Which of 9 films with (010) faces attains an electron affinity of 3.215 eV, within a tolerance of 0.080 eV? Candidates are calculated in turn, at the PBEsol level in SIESTA 5.4.2. The table below lists the band gap of each candidate, taken from calculations carried out previously.

```
candidate        crystal structure    film  band gap (eV)
Bi2O3(010)                  P2_1/c  12.1 Å            1.9
Li2TaNbO6(010)                Amm2   6.6 Å            3.9
ZrHfS4(010)                 P2_1/c   9.4 Å            0.7
AlGa4SbAs4(010)                 Cm   8.1 Å            0.9
Li3AuS2(010)                  Ibam   5.6 Å            2.4
Ge2TeS(010)                     Cm   6.0 Å            0.6
Ga3As2P(010)                  Imm2  11.8 Å            1.0
MgGeN2(010)                 Pna2_1  16.6 Å            2.3
Al5InP6(010)                    Cm   5.9 Å            0.4
```

Which candidate to try is decided with reference to films with (010) faces, for which earlier work shows that a larger band gap is mostly accompanied by a smaller electron affinity.

1. The first candidate is Li3AuS2(010), whose electron affinity comes out at 1.874 eV.
2. This is too low, so a crystal with a smaller band gap is taken next: Ga3As2P(010), whose band gap is 1.0 eV. It gives 4.009 eV.
3. A straight line through the last two results puts the target at a band gap of about 1.5 eV. Of the remaining candidates, Bi2O3(010) comes nearest (1.9 eV), and it gives 3.092 eV.

With three runs completed, the search has to be left unresolved. Its guiding rule and the results to date would place the band gap of the wanted crystal between 1.0 eV and 1.9 eV, a window that none of the candidates not yet tried occupies. The nearest approach was Bi2O3(010)'s 3.092 eV.